At which strain along a shortest lattice vector under uniaxial stress does the minimum direct gap of GeBiSbTe4 (single layer) come to 0.952 eV, within 0.008 eV? To answer this, PBEsol calculations are run in FLEUR MaX-R8.1 at several settings. The crystal structures used here were relaxed beforehand with PBE. Only the settings 0, +0.75, +1.5 and +3 % can be computed.

A first run is made at 0 %. It gives 0.997 eV. The first run used the setting at one end of the available range, and its result was too high. Only settings on one side of it remain, so the next run uses +1.5 %, which gives 0.915 eV. A straight line through the last two runs reaches the target at about +0.82 %. The nearest available setting is +0.75 %, which gives 0.954 eV. This result is within the tolerance, so the search ends here.

Here is the complete set of runs from this workflow, arranged by the order of execution.

```
strain (%),minimum direct gap (eV)
0,0.997
1.5,0.915
0.75,0.954
```